This search looks for the biaxial strain in the (001) plane at which the volume per atom of ZnNi3C (Pm-3m) equals 10.885 Å³, with a tolerance of 0.020 Å³. The calculations are done with PBE in GPAW. The accessible settings are limited to 0, +1, +2 and +3 %.

The first run, at 0 %, gives 10.732 Å³. It is established that stretching a crystal usually gives it more volume. With the value so far too low, the search continues at +2 %. The result is 11.024 Å³. A linear estimate from the last two results puts the target near +1.0 %. The closest setting available, +1 %, gives 10.876 Å³. With the target at 10.885 Å³, the result falls within the tolerance. The search therefore stops.